The task is to find the strain along [010] under uniaxial stress that gives InWO4 (Cmmm) a uniaxial stress of -2.8 GPa. The result may differ from the target by 0.5 GPa. Each run uses r2SCAN in VASP 6.6.1. The only settings that can be computed are -2, -1, +1 and +2 %.

The search starts at -2 %. The result is -5.7 GPa. The current value is too low. From physics, more stretching needs more tensile stress. The search therefore moves to -1 %. This run gives -2.8 GPa. This value is close enough to -2.8 GPa. The search ends after two runs.